**Locating the target density of states near the Fermi level in a screen of crystals of space group P6/mmm that contain silicon**

This report tracks a search among 8 crystals of space group P6/mmm that contain silicon for a density of states near the Fermi level of 0.55 states/eV per atom within 0.01 states/eV per atom, using r2SCAN in the unnamed code, one candidate per run.

The mean nearest-neighbour distance of each candidate is known from earlier calculations:

<table>
<tr><th>candidate</th><th>mean nearest-neighbour distance (Å)</th></tr>
<tr><td>ThRu3Si2</td><td>2.55</td></tr>
<tr><td>LaIr3Si2</td><td>2.58</td></tr>
<tr><td>YSi2</td><td>2.60</td></tr>
<tr><td>SrSi2</td><td>2.69</td></tr>
<tr><td>WSi2</td><td>2.51</td></tr>
<tr><td>ThSi2</td><td>2.64</td></tr>
<tr><td>BaSi2</td><td>2.75</td></tr>
<tr><td>HfSi2</td><td>2.51</td></tr>
</table>

Earlier results for crystals of space group P6/mmm that contain silicon show that those with a larger mean nearest-neighbour distance mostly have a higher density of states near the Fermi level. This guides the choice. The first calculation, for LaIr3Si2, gives 0.23 states/eV per atom. The result is below the target, so the next candidate has a larger mean nearest-neighbour distance. BaSi2, at 2.75 Å, gives 0.58 states/eV per atom. Above target. The next candidate, SrSi2, has a smaller mean nearest-neighbour distance of 2.69 Å and gives 0.55 states/eV per atom. This crystal fits the target within tolerance, so the search stops here.